## Which of the crystals that contain manganese meets a target maximum atomic spin moment

Target: a maximum atomic spin moment of 1.454 μB, within 0.100 μB. Candidates: 14 crystals that contain manganese. Method: PBEsol in VASP 6.6.1, one calculation per candidate.

The table below shows each candidate's volume per atom, as found in earlier calculations.

| candidate | structure | volume per atom (Å³) |
|---|---|---|
| BaMn2SnO6 | P4/mmm | 11.3 |
| Mn2MoSiO7 | Cm | 12.3 |
| Sr2MnO3 | C2/c | 15.2 |
| MnFe | P4/nmm | 10.7 |
| MnCdAg2Cl6 | R3 | 22.3 |
| MnZnTeSe | Cm | 20.4 |
| MnInNiAu | P-43m | 15.4 |
| Mn2AgAuAs2 | P-4m2 | 16.6 |
| MnHgSe2 | P3m1 | 26.6 |
| Mn2Co3Pt | Cmmm | 11.8 |
| MnCuTeSe | R3m | 18.9 |
| MnFeB | P4/nbm | 8.5 |
| La2MnCoSiGe | Pmm2 | 19.6 |
| Mn3Zn4Fe | P4/mmm | 12.6 |

For crystals that contain manganese, earlier data suggest the volume per atom and the maximum atomic spin moment mostly rise together: a larger volume per atom usually means a larger maximum atomic spin moment. This steers the search.

The first candidate is Mn2MoSiO7, with a maximum atomic spin moment of 4.294 μB. Too high, so the next pick has a smaller volume per atom. That is MnFe, at 10.7 Å³, and it comes out at 2.129 μB. Above target. Next is MnFeB, chosen for its smaller volume per atom (8.5 Å³), and it gives 1.446 μB. That matches 1.454 μB closely enough, so this crystal is the one.